Calculations with SevenNet-l3i5+D3(BJ) in SevenNet locate the share of P replaced by Si that brings the lattice parameter a of Ga3InP4 (P-43m) to 5.60 Å, within 0.01 Å. The computed data cover only the settings 0, 6.25, 12.5 and 25 %.

The search starts at 12.5 %, with 5.57 Å. As the value is too low and the trend unknown, a second run at 6.25 % yields 5.56 Å. A straight line through the last two runs reaches the target at about 31.2 %, and the nearest available setting, 25 %, gives 5.60 Å. The target of 5.60 Å is thus met within the tolerance.